Volume per atom of AlB3As4 (Imm2) as a function of pressure

r2SCAN+D3(BJ) calculations in VASP locate the pressure that gives AlB3As4 (Imm2) a volume per atom of 15.48 Å³, within 0.03 Å³. We can run calculations only at 0, 1.5, 3 and 4.5 GPa.

A first calculation at 0 GPa returns 15.72 Å³. The current result is too high, and pressure lowers the volume per atom. The search therefore tries 1.5 GPa next and obtains 15.49 Å³. This is close enough to 15.48 Å³ to meet the tolerance, so no further runs follow.